## Exercise: adjusting the pressure to set the minimum direct gap of AlSb (zinc blende)

Using Quantum ESPRESSO 7.5 with PBEsol, we search for the pressure at which the minimum direct gap of AlSb (zinc blende) equals 1.60 eV within 0.01 eV. Calculations are possible at 0, 0.5, 1 and 2 GPa, but not at any setting in between.

Starting at 0 GPa, we obtain 1.46 eV. At the extreme setting the value is too low. With no setting further out to try, the search has to continue on the opposite side, and 0.5 GPa is the next candidate. Its result is 1.53 eV. A linear estimate from the last two runs puts the target at about 1.00 GPa. The nearest setting we can use is 1 GPa, giving 1.60 eV. This result is close enough to the target, so no further runs are needed.